**Which of the films that contain lithium meets a target ionisation energy**

This search uses PBE in CP2K 2026.2 to calculate the ionisation energy of 8 films that contain lithium, one at a time, until one comes to 6.095 eV within 0.200 eV. For the record, r2SCAN was used to relax the crystal structures before these values were calculated. From previous calculations, the band gap of every candidate is known. The table lists them.

```
candidate	crystal structure	film	band gap (eV)
Li3Al2GaO6(010)	C2/m	8.5 Å	3.4
LiMgAs(110)	half-Heusler	8.8 Å	1.5
LiF(110)	rock salt	7.2 Å	6.1
CsLiS(11-20)	P6_3/mmc	8.5 Å	2.1
Li2VO2F(110)	C2/m	7.9 Å	0.5
Li2SiO3(110)	Cmc2_1	9.2 Å	4.5
LiNbO2(11-20)	P6_3/mmc	7.2 Å	0.4
Li2TiF6(001)	P4_2/mnm	9.1 Å	4.6
```

Earlier results for films that contain lithium show that those with a larger band gap mostly have a higher ionisation energy, which helps guide the choice.

The first candidate is Li2SiO3(110), with an ionisation energy of 6.928 eV.

The result is above the target. Moving to a smaller band gap, we try Li3Al2GaO6(010) (3.4 eV), which gives 6.086 eV.

This crystal fits the target, and the search ends here.